We determine at what biaxial strain in the (001) plane the density of ZnSe (rock salt) comes to 6.313 g/cm³ within a tolerance of 0.010 g/cm³. The calculations are carried out with r2SCAN in the unnamed code. Within the present set of calculations, the setting can take only the values 0, +1, +2 and +3 %, and values in between are not accessible.

The first run, at 0 %, gives 6.381 g/cm³. As the current result is too high and stretching a crystal usually lowers its density, the search continues on the side this indicates, with +2 %. That run gives 6.237 g/cm³. A straight line through the last two runs reaches the target at about +0.9 %. The nearest available setting is +1 %, and there the calculation gives 6.310 g/cm³. With this value inside the tolerance, the search is complete after three runs.